## The band gap of RuO4 (C2/c) as a function of pressure: locating a target value

The aim here is to find the pressure at which the band gap of RuO4 (C2/c) comes to 2.223 eV, within 0.020 eV. Each step is an r2SCAN+D3(BJ) calculation run in GPAW 26.7.0. Since calculations could be done at 0, 1.5, 3 and 6 GPa only, the question must be answered among these values.

At 0 GPa, the starting point, the result is 2.535 eV.

The first run used a setting at the end of the available range, and its result was too high. Only settings on one side therefore remain, and the next to try is 3 GPa, which gives 2.348 eV.

A straight line through the last two runs reaches the target at about 5.0 GPa. The nearest available setting is 6 GPa, which gives 2.222 eV.

This is within the tolerance, so the search ends here.